We ask which of 16 crystals that contain germanium has a formation energy of −0.3851 eV/atom, within 0.0300 eV/atom. The formation energy is calculated with optB86b-vdW in VASP 6.6.1, one candidate at a time. Each candidate's volume per atom is known from earlier calculations. These values are shown below.

| candidate | volume per atom (Å³) |
|---|---|
| AlNi4Ge3 (Im-3m) | 12.5 |
| Ge2SnPb (P-4m2) | 31.3 |
| SiGe2Pb (P-4m2) | 26.9 |
| GeSb2Te2Se2 (I-4m2) | 29.5 |
| Co2SiGe (P2_1/m) | 12.4 |
| Si2Ge2SnC (P3m1) | 18.3 |
| GeSeS (P3m1) | 21.4 |
| Pd2SiGe (P2_1/m) | 15.7 |
| Ir4SiGe (R-3m) | 15.4 |
| GaNi4Ge3 (Im-3m) | 12.7 |
| GePbAs2 (I-42d) | 26.1 |
| Ge7Pb (P3m1) | 26.0 |
| Pt2SiGe (P2_1/m) | 16.0 |
| Li2GeN2 (I4/mmm) | 14.5 |
| NiIrGe2 (Pmc2_1) | 14.8 |
| Ni2SiGe (P2_1/m) | 12.9 |

Earlier results give a useful pointer here: among crystals that contain germanium, those with a larger volume per atom tend, in most cases, to have a higher formation energy as well.

The search starts with GePbAs2, whose formation energy is found to be 0.1058 eV/atom. As the value is too high, the next candidate should have a smaller volume per atom. For Li2GeN2, with 14.5 Å³, the calculation gives −0.2290 eV/atom. This is too high, so a crystal with a smaller volume per atom is chosen next: Co2SiGe, with a volume per atom of 12.4 Å³. It gives −0.3721 eV/atom. This crystal is therefore the one being looked for, and the search stops.